For HfSn2S6 (P-3m1), the biaxial strain in the (0001) plane that brings the band gap to 1.222 eV within 0.010 eV was sought through calculations with r2SCAN+D3(BJ) in GPAW. No settings other than -3, -2, -1 and 0 % can be used in the calculations.

At 0 %, the first calculation yielded 1.494 eV. With the first run placed at the end of the range and its value found to be too high, the settings on one side were excluded. The calculation at -2 % followed and gave 1.346 eV. A straight line through the last two runs reaches the target at about -3.7 %. The nearest available setting, -3 %, gave 1.220 eV. As this falls within the tolerance, no further settings were examined.